The aim was to find the number of layers at which the electron affinity of Cu2WS4 (P-42m) reached 4.14 eV, within 0.01 eV. This was determined by calculations with vdW-DF-cx in VASP. Structural relaxation had been carried out earlier with a different method, PBE+D3(BJ). Only the settings 1, 2, 3 and 4 layers were open to calculation.

Starting at 4 layers, the calculation returned 4.38 eV. At the outermost setting, the first run had returned a value above the target. The search continued on the one remaining side with 2 layers, which gave 4.26 eV. The direction was right but the step too short, and a run further on, at 1 layer, followed, giving 4.15 eV. This was within the tolerance, and the search ended.